My aim in this section is to find the volume per atom at which Pd (Pm-3m) attains a pressure of -5 GPa, to within 1 GPa. The calculations were done with BLYP, using VASP 6.6.1. The available data are limited to the settings 16.745, 17.506, 18.267, 19.789 and 20.55 Å³.

At 19.789 Å³, the starting point, the result is -3 GPa. The search has so far produced a value that is too high. As a smaller volume means a higher pressure, the setting to try next is 20.55 Å³. Its result is -6 GPa. This meets the target of -5 GPa within the tolerance, which concludes the search. Interpolation between the calculated points places exactly -5 GPa at approximately 20.296 Å³.